# Finding the strain along [1-100] under uniaxial stress that gives YAlO3 (R32) the wanted minimum direct gap

For YAlO3 (R32), the task is to tune the strain along [1-100] under uniaxial stress until the minimum direct gap is 4.35 eV to within 0.01 eV. The calculations were done with WC in Quantum ESPRESSO. The crystal structures were relaxed beforehand with a different method, PBEsol. We can only run at -1.2, 0, +1.2 and +2.4 %, which means the closest match among those is the best we can report.

I started at +2.4 % and got 4.06 eV. That first value was too low, and because it came from the setting at the edge of the range, there's just one direction left to try. 0 % came next and gave 4.25 eV. A straight line through the last two runs hits the target at about -1.3 %. The nearest setting available is -1.2 %, which gives 4.35 eV. That sits within the tolerance of the target, so no further runs are needed. Total: three runs.